Among 11 crystals that contain zirconium, we seek an effective electron mass of 0.25 mₑ, within 0.02 mₑ. Each trial is one WC calculation in FLEUR. A separate method, r2SCAN, was used to relax the structures first. Below, band gap for each candidate, taken from earlier calculations.

| candidate | structure | band gap (eV) |
|---|---|---|
| Mg2ZrSnO6 | Fm-3m | 1.0 |
| CaZr2PbO6 | Cmmm | 2.9 |
| Mg2ZrTiO6 | P4/mmm | 0.7 |
| ZrTiSn2O6 | Fm-3m | 1.7 |
| ZrTiPb2O6 | Fm-3m | 2.3 |
| Zr2As2S | P-3m1 | 0.4 |
| ZrSnO3 | P4mm | 1.3 |
| BaCaZr2O6 | Cmmm | 3.1 |
| Ba2ZrPbO6 | Fm-3m | 2.3 |
| ZrO2 | P4_2/nmc | 4.0 |
| ZrSnPb2O6 | Fm-3m | 2.5 |

Earlier results for crystals that contain zirconium show band gap and effective electron mass mostly rising together: a larger band gap, a larger effective electron mass. The next candidate is chosen accordingly.

Calculating Ba2ZrPbO6 first yields an effective electron mass of 0.37 mₑ. The result is above the target, so we move to a smaller band gap and take ZrTiSn2O6, at 1.7 eV. Result: 0.24 mₑ. This crystal meets the tolerance and ends the search.